Using PET-OMat-S in UPET, we look for the biaxial strain in the (100) plane at which Ta2NbSi6 (C222) has a density of 8.007 g/cm³, give or take 0.020 g/cm³. Calculations are available only at the following settings: -1.6, -0.8, 0, +0.8 and +1.6 %.

The search begins with a run at 0 %, which gives 7.809 g/cm³. So far the result is too low, and stretching a crystal usually lowers its density. The search therefore moves to -1.6 %, on the side that corrects this, and obtains 7.999 g/cm³. With that, the target is reached within the tolerance and the workflow stops.